We looked for a crystal among 12 crystals of space group Pmm2 whose mean nearest-neighbour distance is 2.5420 Å, with a tolerance of 0.0300 Å. Each candidate was calculated in turn with SevenNet-l3i5 in SevenNet 0.13.0.

The known mean atomic mass values of the candidates are these:

```json
[
  {"candidate": "Zr3SiO8", "mean atomic mass (u)": 35.8},
  {"candidate": "InCu5Sn2", "mean atomic mass (u)": 83.7},
  {"candidate": "In6As4PN", "mean atomic mass (u)": 86.1},
  {"candidate": "Ba2Sr3CdO6", "mean atomic mass (u)": 62.2},
  {"candidate": "NaLiMn2S4", "mean atomic mass (u)": 33.5},
  {"candidate": "TiPbSeO2", "mean atomic mass (u)": 73.2},
  {"candidate": "Ta5NbHgSn", "mean atomic mass (u)": 164.6},
  {"candidate": "AlIn5As4N2", "mean atomic mass (u)": 77.4},
  {"candidate": "AgIrW2", "mean atomic mass (u)": 166.9},
  {"candidate": "Ca2TiSnO6", "mean atomic mass (u)": 34.3},
  {"candidate": "Ge7Pb", "mean atomic mass (u)": 89.5},
  {"candidate": "Y2Zn4CoPb4", "mean atomic mass (u)": 120.6}
]
```

Among crystals of space group Pmm2, earlier results show that a larger mean nearest-neighbour distance is mostly found where the mean atomic mass is higher. This guided our choice.

For AgIrW2, our first candidate, we get a mean nearest-neighbour distance of 2.7637 Å. This is higher than we want, so we went to Y2Zn4CoPb4, whose mean atomic mass of 120.6 u is lower. We get 2.8987 Å. With Y2Zn4CoPb4 the value moved the wrong way, even though the rule of thumb said otherwise. The mean atomic mass alone does not settle it, so we went on. A crystal with a lower mean atomic mass was required, since the result was too high. For Ba2Sr3CdO6, with 62.2 u, the calculation yielded 2.5479 Å. So this is the crystal we were looking for.